The question was which of 11 crystals that contain tellurium has an effective hole mass of 0.31 mₑ, within 0.01 mₑ. I calculated the effective hole mass one candidate at a time with r2SCAN+D3(BJ) in VASP 6.6.1. Earlier calculations already give the band gap of every candidate, listed below.

| candidate | structure | band gap (eV) |
|---|---|---|
| AsTeI | P3m1 | 1.176 |
| Bi2Te2S | R-3m | 0.583 |
| GaIn3Te4 | P3m1 | 0.571 |
| Mg2Ga2Te2S3 | P-3m1 | 1.612 |
| Ga8Te3Se3S2 | Pm | 1.079 |
| TeSe11 | C2 | 0.959 |
| Mo5Te2Se8 | Cm | 0.960 |
| Bi4Te3SeS2 | Cm | 0.542 |
| BiSb5Te9 | Cm | 0.353 |
| P2Te2Se | R-3m | 0.325 |
| Sc2SbAsTe2Se4 | Pm | 0.546 |

Among crystals that contain tellurium, a larger band gap has mostly gone with a larger effective hole mass in earlier results. That steered which candidate I picked next. The first candidate was GaIn3Te4, and its effective hole mass came out as 0.19 mₑ. With the result too low, Bi2Te2S came next because of its larger band gap (0.583 eV). It gave 0.20 mₑ. To bring the value up, I chose TeSe11, with a larger band gap of 0.959 eV, and it gave 0.36 mₑ. Unfortunately, the search ended without finding it. What the results and the search rule point to is a band gap between 0.583 eV and 0.959 eV, and there is no untested candidate left in that range. The closest value was that of TeSe11, at 0.36 mₑ.